**The density of Zn (hcp) as a function of pressure: work so far**

The question for Zn (hcp) is at which pressure its density reaches 8.3 g/cm³, within 0.1 g/cm³. We answer it with PBEsol calculations in VASP. The setup allows runs at 0, 2, 4, 6 and 8 GPa only, and nothing in between.

Our first calculation was done at 0 GPa. It gives 7.7 g/cm³. Our current value was too low. Physics helps here: pressure raises the density. That fixes the side of the next setting, 4 GPa, and the run there gave 8.0 g/cm³. Drawing a straight line through the last two results puts the target at roughly 8.0 GPa. The next run was therefore at 8 GPa, the nearest available setting, and gives 8.3 g/cm³. That result falls inside the tolerance, and the search ends after three runs.